## Maximum zone-centre phonon frequency without LO shift across crystals of space group P4/mmm: a screening study

Among 12 crystals of space group P4/mmm, the search is for one with a maximum zone-centre phonon frequency without LO shift of 1585 cm⁻¹ within 20 cm⁻¹, using PBEsol calculations in the unnamed code, one candidate at a time.

For each candidate, the mean nearest-neighbour distance is already known from earlier calculations:

| candidate | mean nearest-neighbour distance (Å) |
|---|---|
| Nb3W | 2.8021 |
| TiNbC2 | 2.1821 |
| AlRh2Mo | 2.5994 |
| ZrHfSn2O6 | 2.2260 |
| Be2PtRu | 2.3979 |
| NbCu2Pt | 2.6561 |
| TiAlPt2 | 2.6679 |
| ZrWC2 | 2.2245 |
| TiTaVAl5 | 2.7262 |
| Al6Ni3PtRu2 | 2.5240 |
| Hg3BN3 | 1.9510 |
| KSrHf2O6 | 2.2263 |

Among crystals of space group P4/mmm, a larger mean nearest-neighbour distance has mostly gone with a lower maximum zone-centre phonon frequency without LO shift in earlier results. The choice of candidates follows this trend. The first candidate is ZrWC2, with a maximum zone-centre phonon frequency without LO shift of 700 cm⁻¹. The value lies below the target, so the search turns to a smaller mean nearest-neighbour distance and takes Hg3BN3, at 1.9510 Å. This gives 1598 cm⁻¹. This crystal is the one the search was looking for, found after two runs.